This search looks for the biaxial strain in the (001) plane that brings the volume per atom of Cu2HgSiTe4 (I-42m) to 28.823 Å³. A deviation of up to 0.040 Å³ is accepted. All runs use MACE-MPA-0 in MACE 0.3.16. Runs were possible only at the settings -3.6, -2.4, -1.2 and 0 %.

Run one is at 0 %, with a result of 29.116 Å³. The result so far is too high. It is known that stretching a crystal usually gives it more volume. The next run therefore uses −2.4 %. It gives 28.574 Å³.

A linear estimate from the last two points puts the target near −1.3 %. We run at −1.2 %, the closest setting available. The result is 28.851 Å³. This value meets the target of 28.823 Å³ within the tolerance. The search is complete.

All runs are collected in the following table. They appear in the order in which they were carried out.

| strain (%) | volume per atom (Å³) |
|---|---|
| 0 | 29.116 |
| −2.4 | 28.574 |
| −1.2 | 28.851 |